Goal: find the pressure at which the band gap of Al2GaB3N6 (Amm2) reaches 1.76 eV, within 0.01 eV. Calculated with PBE+D3(BJ) in VASP 6.6.1. Settings are limited to 0, 1, 2, 3 and 4 GPa. Other values cannot be run.

First calculation at 0 GPa gives 1.85 eV. Too high at the first run, which sat at the edge of the settings. So we can only go one way. The next run uses 2 GPa. Result: 1.69 eV. A line through the last two points hits the target near 1.1 GPa. Closest option is 1 GPa. Got 1.76 eV. This is within the tolerance of the target. The search ends.